# The share of C replaced by Si at which C (diamond) reaches a target band gap

At which share of C replaced by Si does C (diamond) have a band gap of 1.33 eV, within 0.10 eV? We answer this question with MS2 calculations in GPAW. We can only run the calculations at 0, 25, 50 and 100 %.

The first run, at 25 %, gives 1.74 eV.

We are above the target but cannot yet tell which way to go, so we run at 50 % as well. This gives 1.67 eV.

We are moving the right way but have not yet reached the target, so we continue to 100 % and obtain 1.06 eV.

Settings 50 % and 100 % sit next to each other, and their results enclose 1.33 eV. Neither one is close enough, so the search ends without a match. The nearest result comes from 100 % (1.06 eV). Interpolating linearly between them gives about 78 %.